Matching a target heat capacity at 300 K within crystals of space group P3m1

Among 11 crystals of space group P3m1, I look for one whose heat capacity at 300 K is 24.0 J/(K·mol of atoms) within 0.2 J/(K·mol of atoms). Each candidate gets its own PBEsol calculation in VASP. The table gives the volume per atom of each candidate, taken from earlier calculations.

| candidate | volume per atom (Å³) |
|---|---|
| InBP2 | 17.71 |
| Al2GaAs2P | 22.00 |
| Si7Sn | 21.56 |
| YScGaN3 | 11.60 |
| Mg2HgS3 | 23.50 |
| ZrSiC2 | 13.18 |
| GaAlP2 | 20.29 |
| Si5Sn | 22.18 |
| AlIn2Sb3 | 32.78 |
| SrAlGeH | 18.77 |
| Zn2HgTeSe2 | 26.31 |

Earlier results for crystals of space group P3m1 show that those with a larger volume per atom mostly have a higher heat capacity at 300 K. I use this to choose the next candidate.

I start with Al2GaAs2P, which gives 22.1 J/(K·mol of atoms). Since this falls short, the next candidate should have a larger volume per atom. I choose Zn2HgTeSe2, at 26.31 Å³, and get 24.1 J/(K·mol of atoms). This crystal meets the target, and I end the search.